Among 15 crystals that contain germanium, I look for one with a density of 4.231 g/cm³, within 0.300 g/cm³, calculating one candidate at a time with r2SCAN in VASP.

Each candidate's mean atomic mass, already known beforehand, is in the table below.

| candidate | structure | mean atomic mass (u) |
|---|---|---|
| Ti3Pt3Si2Ge | P-62m | 95 |
| Si6Ge3Sn2C | Cm | 53 |
| PdMoGe | P4/nmm | 92 |
| CuAgHgGeSe4 | Ama2 | 95 |
| CaMgGe | half-Heusler | 46 |
| GeSn4C3 | P-43m | 73 |
| W3MoSi6Ge2 | Pm | 80 |
| LuYGe2O7 | C2 | 47 |
| Ni4SiGe3 | Pm | 60 |
| ZrGeO4 | P-4m2 | 38 |
| Sr2AlGaGe2 | Pmm2 | 70 |
| CaGeN2 | R-3m | 35 |
| Ni4Si3Ge | Amm2 | 49 |
| CaPd2Ge2 | I4/mmm | 80 |
| Ge4Sn | C2/m | 82 |

Earlier results for crystals that contain germanium show that those with a higher mean atomic mass mostly have a higher density, and I use that to guide the choice.

First comes CuAgHgGeSe4. Its density is 6.277 g/cm³. Since the result lies above the target, I pick GeSn4C3, whose mean atomic mass is lower at 73 u. It gives 6.404 g/cm³. The result for GeSn4C3 moves away from the target, against the rule of thumb, so the mean atomic mass is not all that counts. Since the result lies above the target, I pick Si6Ge3Sn2C, whose mean atomic mass is lower at 53 u. It gives 4.184 g/cm³. It falls within the tolerance, so this crystal is the one, found after three runs.